The question is which pressure gives PtRu9 (P-6m2) a mean nearest-neighbour distance of 2.6167 Å, to within 0.0005 Å. I answered it with r2SCAN calculations in the unnamed plane-wave code. Runs are only available at 0, 1.5, 3 and 4.5 GPa.

A first run at 0 GPa gives 2.6269 Å.

Pressure usually brings the atoms closer together. With the current value too high, that points to 1.5 GPa, and the run there gives 2.6235 Å.

Drawing a straight line through the last two results gives about 4.5 GPa. At 4.5 GPa, the closest setting, the result is 2.6168 Å.

Close enough to 2.6167 Å, so that ends the search after three runs.